Goal: find the share of Na replaced by Li that brings the mean nearest-neighbour distance of NaI (rock salt) to 3.148 Å, give or take 0.010 Å. Method: PBEsol, code: the unnamed code. Calculations can be done at 0, 25, 75 and 100 %, and at no other setting.

A first calculation at 75 % yields 3.026 Å. That is too low, and a single run does not tell us which way to go, so we make a second run at 0 %. It gives 3.202 Å. Drawing a straight line through the last two points puts the target near 23 %. So we go to 25 %, which gives 3.149 Å. This is within the tolerance, and the search is complete after three runs.